This search goes through 14 crystals that contain boron until one reaches a minimum direct gap of 1.36 eV within 0.20 eV. Calculations use HSE06@PBE in GPAW 26.7.0, one candidate at a time. Before these calculations, all structures had been relaxed with rev-vdW-DF2.

The mean atomic mass is available for each candidate beforehand:

| candidate | structure | mean atomic mass (u) |
|---|---|---|
| AlB3N4 | Pmm2 | 14.4 |
| BN | Fmm2 | 12.4 |
| BN | P-6m2 | 12.4 |
| AlBP2 | Pmm2 | 24.9 |
| InBN2 | Cmm2 | 38.4 |
| GaB3P2N2 | Cm | 24.0 |
| YGaBN3 | Cmcm | 35.2 |
| InBN2 | P-62m | 38.4 |
| B6SbN5 | R32 | 21.4 |
| B5SbN6 | Cm | 21.7 |
| Al2B2AsN3 | Pmm2 | 24.1 |
| GaB5As3N3 | P-6m2 | 32.5 |
| AlGaBN3 | Cmcm | 24.9 |
| AlB5N6 | Cm | 13.8 |

Earlier results for crystals that contain boron show that those with a higher mean atomic mass mostly have a smaller minimum direct gap. This guides the choice of the next candidate.

Starting with GaB5As3N3, we obtain a minimum direct gap of 0.72 eV. Too low. The next candidate, AlBP2, has a lower mean atomic mass of 24.9 u and gives 1.42 eV. This crystal matches the target of 1.36 eV, and the search ends after two runs.